The question was at which pressure the mean nearest-neighbour distance of TiWO5 (Pmn2_1) comes to 1.788 Å, within 0.001 Å. We answered it with r2SCAN calculations in the unnamed code. The accessible settings are restricted to 0, 5, 10 and 15 GPa.

The first run, at 0 GPa, gave 1.795 Å.
So far the result is too high. It is known that pressure usually brings the atoms closer together. The search therefore moves to 5 GPa. There the value is 1.792 Å.
Drawing a straight line through the last two results gives about 11.7 GPa for the target. The closest setting available, 10 GPa, gave 1.788 Å.
This meets the tolerance. In total, the search required three runs.